**Finding the pressure that gives BaCaTi2O6 (P4/mmm) a chosen volume per atom**

At which pressure does the volume per atom of BaCaTi2O6 (P4/mmm) reach 12.183 Å³, within 0.040 Å³? We answer this with MACE-MPA-0 calculations in MACE. The setting must come from the list 0, 4, 8 and 12 GPa, as these are the only values at which a run is possible.

At 0 GPa, the starting point, the calculation yields 12.424 Å³. The value so far is too high. Since pressure lowers the volume per atom, the next run moves to 8 GPa, which gives 11.921 Å³.

A straight line through the last two runs reaches the target at about 3.8 GPa. The nearest available setting is 4 GPa, and it gives 12.159 Å³. At 4 GPa the result, 12.159 Å³, matches 12.183 Å³ within the tolerance. This ends the search.